# Tuning the maximum zone-centre phonon frequency without LO shift of AlCu (P4/mmm) by strain along [110] under uniaxial stress

Using SIESTA with PBEsol, I determine at which strain along [110] under uniaxial stress the maximum zone-centre phonon frequency without LO shift of AlCu (P4/mmm) is 290.8 cm⁻¹, to within 0.4 cm⁻¹. The set of settings I can compute is fixed to -2.25, -1.5, -0.75 and 0 %, and no other setting can be checked.

Run 1 is at 0 %. It gives 282.8 cm⁻¹. I began at the extreme setting of the range. That result fell short of the target, which leaves only the settings on one side. With -0.75 % I get 285.4 cm⁻¹. The linear estimate from the last two runs is about -2.31 %. The closest setting is -2.25 %. It gives 291.0 cm⁻¹. This is close enough to 290.8 cm⁻¹, so no further run is needed.